At which pressure does SrSe (rock salt) reach a mean nearest-neighbour distance of 3.1291 Å, within 0.0090 Å? We answer that by running PBE calculations in GPAW. The runs are limited to 0, 2, 4 and 6 GPa, with nothing in between.

Starting at 2 GPa, we get 3.1032 Å. The value so far is too low, and we know that pressure usually brings the atoms closer together. That points us to 0 GPa, which gives 3.1487 Å. The target of 3.1291 Å lies between the results for 0 GPa and 2 GPa, which are neighbouring settings, but neither one is within the tolerance. The closer of the two is 0 GPa, at 3.1487 Å. A straight line between the two results would hit the target at about 0.9 GPa.